The search described below seeks the pressure at which WMo6C7 (P-6m2) has a volume per atom of 10.276 Å³, within 0.008 Å³, with every run done with PBE in SIESTA 5.4.2. Runs are available at 0, 2, 4 and 6 GPa and at no other settings, which means the setting in question can only be one of these.

The search begins at 0 GPa, where the result is 10.445 Å³. It is known that pressure lowers the volume per atom. With the current value too high, this pointed the search toward 4 GPa, and the run there gave 10.330 Å³. From a straight line through the last two runs, the target should be reached at about 5.9 GPa. The next run is therefore made at 6 GPa, the nearest setting available, and gives 10.276 Å³. This lies within the tolerance, so the search ends here after three runs.

Taken together, the runs described above are summarized below in the order of their execution.

\begin{tabular}{lr}
\hline
pressure (GPa) & volume per atom (Å³) \\
\hline
0 & 10.445 \\
4 & 10.330 \\
6 & 10.276 \\
\hline
\end{tabular}